## Target minimum direct gap in crystals that contain gallium

Target: a minimum direct gap of 3.36 eV, within 0.10 eV. Candidates: 10 crystals that contain gallium. Method: rSCAN in VASP 6.6.1, one candidate at a time. Structure relaxation was done with PBE prior to the calculations listed here. Each candidate's mean atomic mass is already known. It is listed below.

| candidate | mean atomic mass (u) |
|---|---|
| AgGaS2 (I-42d) | 60 |
| ScGaO3 (P6_3/mmc) | 33 |
| Al3Ga2As5 (R3m) | 60 |
| ScGaCu2O4 (P-3m1) | 38 |
| GaAgSbCl (R3m) | 84 |
| AlGa2SbAs2 (Imm2) | 73 |
| Al3GaO6 (Pm) | 25 |
| GaAlSb2 (Cm) | 85 |
| GaCuSeS (I2_12_12_1) | 61 |
| Sc2GaInO6 (P-6m2) | 37 |

Earlier results for crystals that contain gallium show that those with a higher mean atomic mass mostly have a smaller minimum direct gap. This guides the choice. The first candidate is GaAlSb2. Its minimum direct gap comes out as 0.88 eV. This falls short. The next candidate, ScGaCu2O4, has a lower mean atomic mass of 38 u. Its result is 1.83 eV. Too low. We pick a candidate with a lower mean atomic mass, ScGaO3 (33 u). The result is 3.37 eV. The search is complete. This is the crystal it was looking for.